# The mean nearest-neighbour distance of Ni2Ge (P6_3/mmc) as a function of strain along [0001] under uniaxial stress

The question addressed here is at which strain along [0001] under uniaxial stress the mean nearest-neighbour distance of Ni2Ge (P6_3/mmc) equals 2.371 Å to within 0.001 Å. Calculations with PBEsol in SIESTA are used to answer it. The available runs are restricted to the settings 0, +1, +2 and +3 %.

The initial run is made at 0 % and gives 2.365 Å. It is known that stretching a crystal usually moves its atoms apart. With the present value too low, the appropriate next setting is +1 %, and it gives 2.371 Å. This lies within the tolerance, and the search is complete after two runs.